From a set of 8 crystals that contain nitrogen, a crystal with a minimum direct gap of 3.815 eV, within 0.100 eV, is to be found by successive HSE06@PBE calculations with GPAW. The crystal structures had been relaxed beforehand with LDA. The following table gives the mean atomic mass of each candidate, which is known in advance.

```
candidate	structure	mean atomic mass (u)
Zr3N4	Fd-3m	47.10
GaInN2	P-4m2	53.14
Si2GeN4	Pm	26.40
Rb2Zn3TeN2	P6/mmm	65.34
Ga3AlN4	P3m1	36.52
AlGa4InN6	Cm	42.06
P3N5	Imm2	20.37
SiGeSn2N4	Pmc2_1	49.27
```

Among crystals that contain nitrogen, a smaller minimum direct gap has mostly been found together with a higher mean atomic mass in earlier work. The selection is guided accordingly.

1. The search begins with AlGa4InN6, for which a minimum direct gap of 2.936 eV is calculated.
2. As the result is too low, Ga3AlN4 is calculated next, its mean atomic mass of 36.52 u being lower. It yields 3.841 eV.

This crystal is therefore the one sought, and the search was ended after two runs.